Here the search runs over 12 crystals that contain lead: the aim is an elastic constant C12 of 73.4 GPa, within 2.0 GPa, and each candidate is calculated on its own with MACE-MPA-0 in MACE. The formation energy of every candidate is known from earlier calculations and is listed here.

| candidate | structure | formation energy (eV/atom) |
|---|---|---|
| Hf2SnPbO6 | P4/mmm | -2.650 |
| InPbS2 | P4/mmm | -0.439 |
| LiPb2IO6 | Fm-3m | -1.141 |
| BaCa2PbSe | P4/mmm | -0.898 |
| BaSrPb2O6 | Fm-3m | -1.796 |
| ZnSn2PbO6 | R3 | -1.550 |
| Li4ZnRh2Pb | R3m | -0.302 |
| SrSn2PbO6 | Fm-3m | -1.926 |
| Al8InPb3 | P-3m1 | 0.239 |
| Cd2Pb3Te4Se | R-3m | -0.412 |
| Sn3PbS4 | R-3m | -0.436 |
| SrPbO2 | P-3m1 | -1.916 |

For crystals that contain lead, past results indicate that the formation energy and the elastic constant C12 tend to move in opposite directions. A higher formation energy therefore points to a lower elastic constant C12, which informs the next choice. For Li4ZnRh2Pb, the first crystal calculated, the elastic constant C12 is 45.5 GPa. Too low, so we turn to a lower formation energy, choosing LiPb2IO6 (-1.141 eV/atom), which gives 71.5 GPa. This crystal is the one the search set out to find.